## Selection by minimum direct gap within crystals that contain bismuth

Among 13 crystals that contain bismuth, a crystal is sought whose minimum direct gap lies within 0.100 eV of 2.753 eV. The minimum direct gap is obtained candidate by candidate from HSE06@PBE calculations in GPAW. Prior to these calculations, the crystal structures had been relaxed with r2SCAN+D3(BJ). The known values of mean atomic mass for the candidates are collected in the table below.

<table>
<tr><th>candidate</th><th>structure</th><th>mean atomic mass (u)</th></tr>
<tr><td>Bi2Sb2Te5Se</td><td>R3m</td><td>137.8</td></tr>
<tr><td>AgBiPCl</td><td>R3m</td><td>95.8</td></tr>
<tr><td>BiSbTe2Se</td><td>Pm</td><td>133.0</td></tr>
<tr><td>AgBiCl2O</td><td>Cmcm</td><td>80.7</td></tr>
<tr><td>BiSbI6</td><td>P312</td><td>136.5</td></tr>
<tr><td>BiSBr</td><td>Pnma</td><td>107.0</td></tr>
<tr><td>Bi2O3</td><td>Fd-3m</td><td>93.2</td></tr>
<tr><td>Hg3Bi2S2Cl8</td><td>C2/m</td><td>91.2</td></tr>
<tr><td>BiSeBr</td><td>Pnma</td><td>122.6</td></tr>
<tr><td>BiSb3Te2Se4</td><td>Pm</td><td>114.5</td></tr>
<tr><td>BiTeBr</td><td>Pnma</td><td>138.8</td></tr>
<tr><td>BiSbTe3</td><td>P2/m</td><td>142.7</td></tr>
<tr><td>BiIO</td><td>P4/nmm</td><td>117.3</td></tr>
</table>

The choice among the candidates draws on earlier results for crystals that contain bismuth, in which those with a higher mean atomic mass mostly have a smaller minimum direct gap.

The search started from BiSbI6, for which the calculated minimum direct gap is 2.503 eV. Because the result is too low, a candidate with a lower mean atomic mass followed, namely BiSbTe2Se with 133.0 u. The calculated value is 0.463 eV. Contrary to the guiding tendency, BiSbTe2Se led away from the target, which suggests that factors other than mean atomic mass play a part. Further candidates are examined below. Since the value falls short of the target, the next candidate was chosen with a lower mean atomic mass. This is AgBiPCl, at 95.8 u, and the result was 1.952 eV. The last result is too low, so a crystal with a lower mean atomic mass was taken next: AgBiCl2O, with a mean atomic mass of 80.7 u. It gave 2.691 eV. As this agrees with the target of 2.753 eV, the crystal in question is the one sought, found after four runs.